At which strain along [010] under uniaxial stress does the volume per atom of Mg4H7F (Amm2) reach 10.085 Å³, within 0.006 Å³? We answer this with PBEsol calculations in Quantum ESPRESSO. The available runs cover -1.5, -1, -0.5 and 0 % and no other settings.

Starting at 0 %, the calculation gives 10.208 Å³. Because stretching a crystal usually gives it more volume, a result that is too high points to -1 % as the next setting. That run gives 10.127 Å³.

A linear estimate from the last two runs puts the target near -1.52 %. We run at -1.5 %, the closest available setting, and obtain 10.086 Å³. This lies within the tolerance of the target, so the search ends here.